A sequence of runs with PBEsol in the unnamed plane-wave code is carried out to identify the share of Rb replaced by Cs at which the electronic permittivity of RbH (rock salt) equals 3.29 within 0.02. The settings considered here are restricted to 0, 25, 50, 75 and 100 %.

At 50 %, a value of 3.13 is obtained. This value is too low, and a single run does not show in which direction to proceed, so a second run is made at 0 %. It gives 2.96. A linear estimate from the last two runs places the target near 97 %. The closest setting available is 100 %, and it yields 3.29. The target is thus reached within the tolerance, and the search was completed after three runs.

All runs described above are listed in the table below in the order in which they were performed.

| share replaced (%) | electronic relative permittivity |
|---|---|
| 50 | 3.13 |
| 0 | 2.96 |
| 100 | 3.29 |